A crystal with the chosen minimum optical phonon frequency among crystals that contain copper

The question is which of 10 crystals that contain copper has a minimum optical phonon frequency of 83.7 cm⁻¹, within 3.0 cm⁻¹. The minimum optical phonon frequency is calculated for one candidate at a time with PET-OMat-S in UPET. Earlier calculations provide the bulk modulus for all candidates, listed here.

| candidate | structure | bulk modulus (GPa) |
|---|---|---|
| Li2FeCuO4 | I-4m2 | 131 |
| In2CuAuSn4 | P-3m1 | 32 |
| Ni4CuAgSb2 | Pm | 121 |
| Al8Cu3Pt | C222 | 102 |
| Al3NiCuRu | Amm2 | 157 |
| Cu6TeSCl2 | C2 | 63 |
| Cu2AgPt | R-3m | 149 |
| Al9CuAg2 | P4/mmm | 78 |
| Y2Ga8Cu | P4/mmm | 65 |
| Al8Ni5Cu2Ru | Cmmm | 153 |

For crystals that contain copper, earlier results suggest that a higher bulk modulus mostly goes with a higher minimum optical phonon frequency, and the choice of candidates follows this. First candidate: Al9CuAg2, with a minimum optical phonon frequency of 22.9 cm⁻¹. That is too low, so the next candidate should have a higher bulk modulus: Li2FeCuO4, with 131 GPa. It gives 179.0 cm⁻¹. A linear estimate from the last two results gives a bulk modulus of about 99 GPa. The closest remaining candidate is Al8Cu3Pt (102 GPa). Its result is 44.0 cm⁻¹. The last two results, on a straight line, call for a bulk modulus near 111 GPa. Ni4CuAgSb2 comes closest with 121 GPa and gives 58.1 cm⁻¹. Summary after four runs: the search found no crystal. With 83.7 cm⁻¹ as the target, the search rule and the results in hand place the wanted bulk modulus between 121 GPa and 131 GPa, and no remaining candidate has a value there. The closest result was 58.1 cm⁻¹, for Ni4CuAgSb2.